## Searching crystals of space group P3m1 that contain sulfur for a given formation energy

Here we have 11 crystals of space group P3m1 that contain sulfur, and we want the one whose formation energy is -0.5255 eV/atom, within 0.0200 eV/atom. We'll compute formation energy candidate by candidate with optB86b-vdW in VASP.

Earlier calculations give us the mean nearest-neighbour distance for each candidate, listed here:

| candidate | mean nearest-neighbour distance (Å) |
|---|---|
| HgGeS | 2.7910 |
| SnSeS | 2.6661 |
| GeSeS | 2.5168 |
| In4TeSeS2 | 2.6587 |
| In4Te2SeS | 2.7328 |
| Al4TeSeS2 | 2.4525 |
| Ga4TeSeS2 | 2.4501 |
| WMoTe2S2 | 2.5295 |
| PtSeS | 2.4653 |
| Ga4Te2SeS | 2.5021 |
| BeCdSeS | 2.2991 |

Looking at earlier results for crystals of space group P3m1 that contain sulfur, we see that a larger mean nearest-neighbour distance usually comes with a higher formation energy. That tells us where to look.

Our first calculation is for Al4TeSeS2, and it gives -0.7285 eV/atom. This is too low. A crystal with a larger mean nearest-neighbour distance is next. This is In4TeSeS2, with a mean nearest-neighbour distance of 2.6587 Å. It gives -0.4675 eV/atom. Too high. Next is WMoTe2S2, whose mean nearest-neighbour distance is smaller at 2.5295 Å, and it gives -0.5129 eV/atom. So the search stops here: this crystal is the one, found after three runs.